### Selection of films with (001) faces that contain oxygen by ionisation energy

Which of 11 films with (001) faces that contain oxygen has an ionisation energy of 7.0 eV, within a tolerance of 0.1 eV? To answer this, the ionisation energy is computed for each candidate in turn with r2SCAN+rVV10 in the unnamed code.

The table below lists the mean nearest-neighbour distance of every candidate, taken from earlier calculations.

| candidate | crystal structure | film | mean nearest-neighbour distance (Å) |
|---|---|---|---|
| ZnGeO3(001) | Pnma | 10.0 Å | 1.8953 |
| TiO2(001) | I4_1/amd | 16.7 Å | 1.9293 |
| MgO(001) | rock salt | 12.6 Å | 2.0932 |
| ZrSiO4(001) | I4_1/a | 10.5 Å | 1.7276 |
| ZnMoO4(001) | P2/c | 7.3 Å | 1.8186 |
| TaInO4(001) | P2/c | 10.4 Å | 1.9347 |
| CdO(001) | rock salt | 18.8 Å | 2.3407 |
| MoPbO4(001) | I4_1/a | 15.4 Å | 1.8994 |
| BaMoO4(001) | I4_1/a | 9.5 Å | 1.9252 |
| NbNiO4(001) | P2/c | 9.9 Å | 1.8579 |
| BeO(001) | P4_2/mnm | 12.1 Å | 1.5855 |

Among films with (001) faces that contain oxygen, previous calculations indicate that a larger mean nearest-neighbour distance generally accompanies a lower ionisation energy. The search is directed accordingly.

For MoPbO4(001), the first candidate, the ionisation energy is found to be 7.2 eV. The value lies above the target. The next candidate is therefore TaInO4(001), with a larger mean nearest-neighbour distance of 1.9347 Å, and its calculation yields 7.1 eV. The value lies within the tolerance of the target, and the crystal sought has been identified after two runs.